**Looking for the right transverse speed of sound among crystals that contain nitrogen**

Out of 16 crystals that contain nitrogen, which one has a transverse speed of sound of 4.59 km/s, within 0.10 km/s? We calculate transverse speed of sound one candidate at a time with MACE-MPA-0 in MACE 0.3.16. Here's the mean atomic mass of each candidate, which we already know:

```
candidate   structure  mean atomic mass (u)
Sc4C3N          Pm-3m                 28.73
Zr3Ti2N5         C2/m                 43.94
MgGeN2           P3m1                 31.24
Ti2CrN3          C2/c                 31.63
Sc2AlIn2N5       C2/m                 41.66
B6PN5              Cm                 13.82
Si3N2O3        Cmc2_1                 20.03
ZrTiN2O            Cc                 36.62
TaV2N3          P-6m2                 54.14
TaNb2CN2         C2/m                 67.80
Ti3N2            R-3m                 34.32
Zn2InPN4          I-4                 41.57
TaNb3N4          Pmm2                 64.46
TiNbW3N5         P3m1                 76.23
Fe3NiN          Pm-3m                 48.05
Hf2CrN3          C2/c                 75.17
```

For crystals that contain nitrogen, a higher mean atomic mass has mostly gone with a lower transverse speed of sound in earlier results, so that's a useful guide here.

First up is MgGeN2: 4.04 km/s.

Since the result is below the target, we pick Sc4C3N with its lower mean atomic mass of 28.73 u. That gives 4.51 km/s.

That's within the tolerance of the target, so we have found our crystal.